Here the question is at which pressure the minimum direct gap of SeS2 (C2) comes to 1.18 eV (within 0.03 eV). Calculations with PBE+D3(BJ) in the unnamed plane-wave code provide the answer. Runs are available at 0, 1, 2 and 4 GPa and at no other settings.

At 0 GPa, the starting point, the result is 1.55 eV. Because the first run was already at a limit of the range and came out too high, the remaining choices all fall on one side. 1 GPa was next in line and produced 1.35 eV. A straight line through the last two runs reaches the target at about 1.9 GPa. The nearest available setting is 2 GPa, which gives 1.19 eV. The result falls within the tolerance, so this setting is the one we keep.